Tuning the electronic permittivity of AlN (zinc blende) through the biaxial strain in the (110) plane

We search for the biaxial strain in the (110) plane that gives AlN (zinc blende) an electronic permittivity of 4.608 within 0.005. The electronic permittivity is calculated with PBE+D3(BJ) in Quantum ESPRESSO 7.5. Structure relaxation had been done separately with PBE. Only the settings -1.6, -0.8, 0, +0.8 and +1.6 % are available for calculation.

Starting at -0.8 %, the result is 4.560. This is below the target. Since one run gives no direction, a second is made at -1.6 %. The result is 4.542. Drawing a straight line through the last two runs gives about +1.33 %. At +1.6 %, the nearest available setting, the result is 4.638. From a straight line through the last two results, the target lies at about +0.60 %. The next run is at +0.8 % and gives 4.608. The target is met within the tolerance. The search ends with this run.